**Finding the biaxial strain in the (0001) plane that gives SiC (P6_3mc) a chosen electronic permittivity**

The aim is to find the biaxial strain in the (0001) plane at which SiC (P6_3mc) has an electronic permittivity of 7.248, within 0.010. Method: PBE in VASP. Runs are possible only at the following settings: 0, +1.2, +2.4 and +3.6 %.

At 0 % the result is 7.125. Starting at the extreme setting left a value that is too low. Every remaining setting lies on one side. The next run uses +2.4 % and gives 7.253. The result lies within the tolerance, so no further run is needed.